The thickness of a film with (110) faces at which LiAgF2 (I-42d) attains a minimum direct gap of 2.4 eV, within 0.1 eV, is sought through calculations with PBE in Quantum ESPRESSO 7.5. Results are available solely for 3.7, 5.5, 7.3 and 9.2 Å.

The first run, at 9.2 Å, gives 1.9 eV. A value below the target at the outermost setting leaves settings on one side only. The next, 5.5 Å, yields 2.4 eV. This meets the target within the tolerance and concludes the search.